## Finding the share of Si replaced by C that sets the volume per atom of Si (diamond)

At which share of Si replaced by C does the volume per atom of Si (diamond) reach 6.59 Å³, within 0.50 Å³? Calculations with PBEsol in VASP 6.6.1 answer this. Only the values 0, 37.5, 62.5, 87.5 and 100 % can be sampled in the calculations.

The search begins at 0 %, which gives 20.08 Å³. Run one used the outermost setting, and the value came out too high. The remaining settings are all on one side. The search moved to 37.5 %. This run gave 12.48 Å³. A straight line through the last two runs reaches the target at about 67 %. The nearest available setting is 62.5 %, which gives 9.13 Å³. The last two runs, joined by a straight line, point to about 81 %. At 87.5 %, the nearest available setting, the result is 6.81 Å³. The result is within the tolerance, so the search stops. In total we made four runs.

The table below lists all runs in the order in which they were made.

| share replaced (%) | volume per atom (Å³) |
|---|---|
| 0 | 20.08 |
| 37.5 | 12.48 |
| 62.5 | 9.13 |
| 87.5 | 6.81 |